Reaching a set transverse strain in Nb2Mo2CN3 (P2/m) by varying the strain along [010] under uniaxial stress

Goal: find the strain along [010] under uniaxial stress at which Nb2Mo2CN3 (P2/m) has a transverse strain of 0.415 % (±0.050 %). All runs used PBE in VASP. Runs are only available at -2, -1, +1 and +2 %.

I started at +2 % and got -0.474 %.

Since a crystal that is stretched in one direction usually shrinks across it and the value so far is too low, +1 % is the next setting to try. It gives -0.244 %.

Drawing a straight line through the last two results gives about -1.9 %. At -2 %, the closest setting, the result is 0.507 %.

With the target between the runs at -2 % and +1 %, the next run is at -1 %, giving 0.250 %.

Neither -2 % nor -1 % gets within the tolerance of the target, although 0.415 % lies between their results and no setting exists between them. -2 % is closest with 0.507 %, and interpolating between the two gives about -1.6 %.